Dependence of the lattice parameter c of TiWO5 (Pmn2_1) on pressure

At what pressure does the lattice parameter c of TiWO5 (Pmn2_1) equal 12.4118 Å to within 0.0200 Å? This is determined by PET-MAD-S 1.6 calculations in UPET 0.3.1. Only the settings 0, 5, 10 and 15 GPa can be computed.

Run 1: at 15 GPa, result 12.1882 Å. It is known that pressure usually shortens the lattice parameters. With the present value too low, the next run uses 10 GPa and gives 12.2962 Å.

Assuming a straight line through the last two results, the target lies near 4.6 GPa. The run is made at the closest available setting, 5 GPa, and gives 12.4143 Å. With this result the target of 12.4118 Å is reached within the tolerance, and the search stops.